At which biaxial strain in the (001) plane does the mean nearest-neighbour distance of InSb (I-4m2) reach 3.079 Å within 0.003 Å? Determined by calculations with r2SCAN in GPAW. Of all settings, only -0.8, 0, +0.8 and +1.6 % can be used for runs.

At 0 %: 3.035 Å. The value so far is too low. Since stretching a crystal usually moves its atoms apart, the next setting is +0.8 %, which gives 3.057 Å. A straight line through the last two runs reaches the target at about +1.60 %. The nearest available setting, +1.6 %, gives 3.079 Å. The search is complete after three runs, as this result lies within tolerance.

The runs described above, in order:

| strain (%) | mean nearest-neighbour distance (Å) |
|---|---|
| 0 | 3.035 |
| 0.8 | 3.057 |
| 1.6 | 3.079 |